Target: a density of 3.12 g/cm³ for Si3N4 (P6_3/m), within 0.01 g/cm³. Setting to vary: biaxial strain in the (11-20) plane. Each value is calculated with PET-OMAD-S in UPET. The setting is limited to a fixed set. It can take -0.8, 0, +0.8 and +1.6 %, and nothing in between.

The search begins at 0 %, where the value is 3.17 g/cm³. We try +1.6 % next, because the value is too high and stretching a crystal usually lowers its density. The run gives 3.11 g/cm³. Close enough. The search stops after two runs.